Task: find the biaxial strain in the (0001) plane that gives LaYO3 (P3m1) a minimum direct gap of 6.34 eV, within 0.01 eV. The answer comes from HSE06@PBE calculations done in GPAW. Before these calculations, the structures had been relaxed with PBE. The search is limited to the settings -1.2, 0, +1.2 and +2.4 %, since runs are possible there and nowhere else.

At +1.2 %, the first value is 6.16 eV.

This is below the target, and one run cannot tell which way to move. A second run at −1.2 % gives 6.34 eV. That lies within the tolerance around the target of 6.34 eV. The search stops here.